The aim is to find which of 11 point defects in crystals that contain aluminium has a substitution energy of 1.04 eV, to within 0.10 eV. The substitution energy is calculated for one candidate at a time with PBEsol in VASP. The candidates and their change in volume per atom, taken from earlier calculations, are shown below.

| candidate | crystal structure | defect | change in volume (%) |
|---|---|---|---|
| AlGa2In2Sb5 | Imm2 | Si-doped, cell of 30 atoms | 0.36 |
| AlCoCu2 | P4mm | Mn-doped, cell of 32 atoms | 0.48 |
| Al4AsP3 | R3m | S-doped, cell of 32 atoms | -1.25 |
| AlGaSbAs | Pmm2 | Ge-doped, cell of 32 atoms | 0.73 |
| Ga3AlN4 | P-43m | Mg-doped, cell of 32 atoms | 1.31 |
| AlGa5N6 | R3 | As-doped, cell of 48 atoms | 3.17 |
| Ti4AlSi3 | I4/mmm | Ga-doped, cell of 32 atoms | 0.47 |
| Al3Pd2 | C2/m | Ag-doped, −1.5% biaxial strain in the (11-20) plane, cell of 30 atoms | 0.45 |
| Al3Ga2P5 | Imm2 | Si-doped, cell of 30 atoms | -1.06 |
| Sc3Al2GaN6 | Cm | In-doped, cell of 24 atoms | 3.87 |
| Al2CoAg | P4/mmm | Au-doped, −3% biaxial strain in the (001) plane, cell of 32 atoms | -0.13 |

Candidates are picked using a trend seen in earlier results for point defects in crystals that contain aluminium, where a larger change in volume per atom mostly goes with a higher substitution energy.

Au-doped Al2CoAg is tried first and gives -0.49 eV.

This is too low, so a crystal with a larger change in volume per atom is tried next: Mg-doped Ga3AlN4, whose change in volume per atom is 1.31 %. It gives 3.02 eV.

A straight line through the last two results puts the target at a change in volume per atom of about 0.50 %. Of the candidates left, Mn-doped AlCoCu2 comes nearest (0.48 %), and it gives 0.06 eV.

Drawing a straight line through the two latest results gives a change in volume per atom of about 0.75 %. Ge-doped AlGaSbAs, with 0.73 %, is the nearest of those remaining and gives 0.97 eV.

That matches the target of 1.04 eV, and the search stops after four runs.